# Finding the strain along [100] under uniaxial stress that gives TaNb2N3 (Amm2) a chosen mean nearest-neighbour distance

The task is to find the strain along [100] under uniaxial stress at which the mean nearest-neighbour distance of TaNb2N3 (Amm2) reaches 2.2028 Å, within 0.0010 Å. We answer this with PBEsol calculations in VASP. Calculations are available only at the following settings: -1.5, -0.75, 0, +0.75 and +1.5 %.

At 0 %, the first calculation gives 2.2098 Å.
The current value is too high. Since stretching a crystal usually moves its atoms apart, the next setting has to lie on the side that corrects this, which is -0.75 %. It gives 2.2047 Å.
That step helped but did not reach the target. A run further on, at -1.5 %, gives 2.1997 Å.
The search ends without a setting inside the tolerance. The target of 2.2028 Å falls between the results of -1.5 % and -0.75 %, two neighbouring settings, but neither lands close enough. The better of them is -0.75 %, at 2.2047 Å. Linear interpolation between the two results gives about -1.04 % for the target.